Among 11 crystals of four elements, we seek one with an effective hole mass of 2.45 mₑ, allowing a deviation of 0.08 mₑ. Each candidate is calculated separately with r2SCAN+D3(BJ)-ATM, using the unnamed plane-wave code.

The table below shows the band gap of every candidate, as known from earlier calculations.

| candidate | structure | band gap (eV) |
|---|---|---|
| Ga3InTeSe3 | P3m1 | 0.82 |
| Ga3InTe2Se2 | P3m1 | 0.60 |
| Ti3Br4Cl2F6 | C2/m | 0.96 |
| YTaSi2O8 | I-4m2 | 3.92 |
| H4C9SN2 | C2/m | 0.72 |
| YAlGaN3 | Cc | 2.73 |
| YSc2In2N5 | R3m | 1.59 |
| Bi2Sb2Te3Se3 | Cm | 0.70 |
| WMoSeS3 | P3m1 | 1.04 |
| LaAl2BiO6 | R32 | 3.24 |
| ZnAg2SnS4 | Pmn2_1 | 0.84 |

Earlier results for crystals of four elements show that those with a larger band gap mostly have a larger effective hole mass, and this guided the choice of candidates.

1. The search starts with H4C9SN2, whose effective hole mass comes out at 2.35 mₑ.
2. That result is too low, so the next candidate is a crystal with a larger band gap: ZnAg2SnS4, whose band gap is 0.84 eV. It gives 0.44 mₑ.
3. With ZnAg2SnS4, the result moved the wrong way despite the rule of thumb, so other factors besides the band gap play a part. The search is continued. Since the value lies below the target, the search moves to a larger band gap and takes YTaSi2O8 (3.92 eV), which yields 2.48 mₑ.

This crystal is the one that was looked for, and the search stopped here.